This search looks for the biaxial strain in the (001) plane that brings the mean nearest-neighbour distance of GaAs (zinc blende) to 2.5130 Å (tolerance 0.0010 Å). Calculations use PBE in CP2K. The available settings are limited to -1.5, -0.75, 0, +0.75 and +1.5 %, and the answer must be sought among these.

First run at 0 %: 2.4982 Å. +1.5 % is the next setting to try, since the current value is too low and stretching a crystal usually moves its atoms apart. It comes out at 2.5132 Å. This falls within the tolerance of the target, and the search ends after two runs.